## Log: screening crystals of space group P4/mmm by density

I want to find which of 14 crystals of space group P4/mmm has a density of 7.0 g/cm³, within 0.3 g/cm³. I calculate the density for one candidate at a time with PBEsol in VASP 6.6.1. Candidates with their mean atomic mass, known in advance:

\begin{tabular}{lr}
\hline
candidate & mean atomic mass (u) \\
\hline
FeNi6Sb & 66.22 \\
BaSr2Pb3O9 & 71.88 \\
CoIrSi2 & 76.83 \\
MnFe2Ni3 & 57.12 \\
NaSn2BiO6 & 56.54 \\
FeNi2Pt3 & 126.41 \\
RbMgCuF4 & 35.62 \\
CoNiSi4 & 38.33 \\
Li2InPTe & 57.45 \\
MgSnTeS & 75.67 \\
KBr2Cl & 58.59 \\
Ti2AlRh & 56.41 \\
AgRu & 104.47 \\
La3Al2RuO9 & 47.72 \\
\hline
\end{tabular}

Earlier results for crystals of space group P4/mmm show that those with a higher mean atomic mass mostly have a higher density. I use this to choose the next candidate. The first candidate is CoIrSi2, and its density comes out as 10.9 g/cm³. Too high. I moved to La3Al2RuO9, whose mean atomic mass is lower (47.72 u), and got 7.1 g/cm³. That matches 7.0 g/cm³ within tolerance, so I have my crystal.